# Finding the pressure that gives ScCu3Se3 (R-3) a chosen volume per atom

We want the pressure at which ScCu3Se3 (R-3) has a volume per atom of 15.92 Å³, within 0.10 Å³. To find it, runs are made with PET-OMat-S+D3(BJ) in UPET. A run may be requested at 0, 5, 10 and 15 GPa, but not at any other setting.

We begin at 0 GPa, which gives 17.67 Å³. The current value is too high. It is known that pressure lowers the volume per atom, so the appropriate next step is 10 GPa, for which the value is 15.87 Å³. This is within the tolerance of the target, and the search is complete. If we interpolate between the runs, the value of exactly 15.92 Å³ corresponds to about 9.72 GPa.